Finding the share of Ca replaced by Pb that gives CaS (rock salt) the desired Young's modulus

At which share of Ca replaced by Pb does the Young's modulus of CaS (rock salt) come to 102.63 GPa, within 0.90 GPa? The question was answered with PBEsol calculations carried out in VASP. Runs are available at 0, 25, 50, 75 and 100 % and at no other settings, which means the setting in question can only be one of these.

The first run, at 50 %, gives 86.28 GPa. Being too low, this value calls for a second run to settle the direction, made at 75 % and giving 83.75 GPa. The last step went the wrong way, so the next run is placed on the other side, at 25 %, and gives 92.73 GPa. Since the step was in the right direction yet too small, the next setting, 0 %, lies further on. It gives 102.36 GPa. Since the value is within the tolerance, the search ends at this run, having used four runs in total.